# A target density among crystals that contain nitrogen

We search 12 crystals that contain nitrogen for one with a density of 5.3 g/cm³, within 0.2 g/cm³. One candidate at a time is calculated with PET-MAD-S 1.6 in UPET. For every candidate, the mean atomic mass is already known. It is listed in the table below.

```
candidate,mean atomic mass (u)
Sc3InN4 (Pm-3m),38.21
ZrTi2N3 (P2/m),38.16
Al5Ga2InAs6N2 (Pm),54.17
Hf3NbN4 (C2/m),85.55
La2BrNF2 (P-6m2),68.29
TiNF (half-Heusler),26.96
TaAgN2 (R-3m),79.21
Nb4SiCN2 (I4/mmm),54.97
YAl5N6 (P3m1),25.65
AlGaPN (Pm),35.42
Si2GePb3N8 (Pm),61.60
Ga3SbN4 (Pm),48.37
```

To decide which candidate to try, we use what is known about crystals that contain nitrogen. Earlier results show that those with a higher mean atomic mass mostly have a higher density.

The first candidate is TaAgN2. Its density comes out as 9.8 g/cm³.

Too high. Following the rule of thumb, we pick Ga3SbN4, with a lower mean atomic mass of 48.37 u. The result is 6.2 g/cm³.

Linear estimate: a mean atomic mass of about 40.66 u. Nearest candidate left: Sc3InN4, with 38.21 u. Result: 5.4 g/cm³.

The value is within the tolerance. This crystal is therefore the one sought, and the search ends after three runs.